Progress on finding the biaxial strain in the (001) plane that gives In3SbAsP (Imm2) the wanted mean nearest-neighbour distance

The question for this part of the work was at what biaxial strain in the (001) plane the mean nearest-neighbour distance of In3SbAsP (Imm2) comes to 2.640 Å, within 0.001 Å. We answered it with PBEsol+D3 calculations in SIESTA 5.4.2. Our runs are restricted to -0.75, 0, +0.75 and +1.5 %, which means any answer must come from among these points.

A first run at 0 % yielded 2.634 Å. Since stretching a crystal usually moves its atoms apart, and the value found so far was too low, the search shifted to +1.5 %, where the result was 2.645 Å.

Drawing a straight line through the two most recent results puts the target near +0.82 %. We therefore chose +0.75 %, which is as close as the settings allow, and found 2.640 Å. Since this is within the tolerance, the search was complete.